The mean nearest-neighbour distance of 9 crystals of the NiAs type is calculated one by one with revTPSS in VASP 6.6.1 until one comes to 2.743 Å within 0.020 Å. The candidates and their mean atomic masses, known in advance:

| candidate | mean atomic mass (u) |
|---|---|
| PdSb | 114.09 |
| SiC | 20.05 |
| BAs | 42.87 |
| PtBi | 202.03 |
| InSn | 116.76 |
| MnBi | 131.96 |
| AlAs | 50.95 |
| ZrTe | 109.41 |
| InP | 72.90 |

In earlier results for crystals of the NiAs type, those whose mean atomic mass is higher mostly have a larger mean nearest-neighbour distance. The selection follows this rule, restricted to crystals of the NiAs type.

1. InSn comes first and gives 3.049 Å.
2. Too high: the search moves to a lower mean atomic mass, choosing InP (72.90 u). The result is 2.756 Å.

With this result the crystal meets the target of 2.743 Å, after two runs in all.